We want the strain along [1-100] under uniaxial stress that brings the transverse strain of HfTa2MoC4 (R3m) to 0.4 %. A deviation of up to 0.1 % is accepted. The runs use MACE-MPA-0, in MACE. Runs are only possible at -3, -1.5, +1.5 and +3 %.

The first run is at −3 %. It gives 0.9 %. The current value is too high. It is known that a crystal that is stretched in one direction usually shrinks across it. This points towards +1.5 %, which gives −0.4 %. On a straight line through the last two results, the target lies at about −1.3 %. At −1.5 %, the nearest available setting, we get 0.4 %. That is close enough to 0.4 %. The search stops after three runs.